Matching a desired elastic constant C12 within a set of crystals of space group R-3 that contain selenium

In this example we ask which of 10 crystals of space group R-3 that contain selenium has an elastic constant C12 of 59.24 GPa, within 2.00 GPa. The elastic constant C12 is calculated for one candidate at a time, using PBEsol in VASP. We start from earlier calculations, which provide the volume per atom of each candidate. The following table summarizes them.

| candidate | volume per atom (Å³) |
|---|---|
| MgGeSe3 | 22.247 |
| AlGaSe3 | 20.840 |
| Mg3SeO6 | 10.254 |
| AlInSe3 | 22.819 |
| MgTiSe3 | 21.661 |
| Mg6WSeO12 | 10.538 |
| MgSnSe3 | 24.317 |
| MgHfSe3 | 23.356 |
| Mg6TeSeO12 | 10.718 |
| MgSiSe3 | 21.003 |

For crystals of space group R-3 that contain selenium, earlier results suggest a simple rule: where the volume per atom is larger, the elastic constant C12 is mostly lower. We let this rule guide the search.

1. Our starting candidate is Mg3SeO6, whose elastic constant C12 is found to be 82.44 GPa.
2. The result exceeds the target. Following the rule of thumb, we move to a larger volume per atom and calculate AlGaSe3, whose volume per atom is 20.840 Å³. The result is 62.72 GPa.
3. A straight line through the last two results places the target at a volume per atom of about 22.708 Å³. Of the remaining candidates, AlInSe3 comes nearest, with 22.819 Å³, and it gives 59.93 GPa.

Its value matches the target of 59.24 GPa within the tolerance, so this crystal is the one we sought.